Finding the pressure that gives TiTaCuRu (F-43m) a target density

For TiTaCuRu (F-43m), find the pressure that gives a density of 10.862 g/cm³, to within 0.020 g/cm³. You compute each setting with PBE in CP2K 2026.2. For this task, you pick your runs from 0, 2, 4 and 6 GPa and from nothing else.

You start at 0 GPa and obtain 10.741 g/cm³. So far the result is too low. We know that pressure raises the density. This tells us which side to search, and the next run uses 4 GPa, which gives 10.956 g/cm³.

Drawing a straight line through the last two results puts the target near 2.3 GPa. The run at 2 GPa, the nearest setting, gives 10.850 g/cm³. The value is within the tolerance, and the search ends after three runs.